### Dependence of the band gap of Na2ZnSiO4 (Pc) on the biaxial strain in the (001) plane

Calculations with PBE, performed in VASP 6.6.1, are used to find the biaxial strain in the (001) plane at which Na2ZnSiO4 (Pc) has a band gap of 3.134 eV, allowing a deviation of 0.007 eV. Calculations are available only at the settings -2.4, -1.2, 0, +1.2 and +2.4 %.

A first calculation at 0 % gives a value of 3.172 eV.
This is too high. A single run does not show which way the setting should move, so a second run is made at −2.4 %. It gives 3.225 eV.
A linear estimate from the last two results places the target near +1.7 %. The closest setting that can be used is +1.2 %, and it yields 3.131 eV.
This is close enough to the target of 3.134 eV, and the search stops.

The complete sequence of runs is shown in the table that follows, from first to last.

| strain (%) | band gap (eV) |
|---|---|
| 0 | 3.172 |
| −2.4 | 3.225 |
| 1.2 | 3.131 |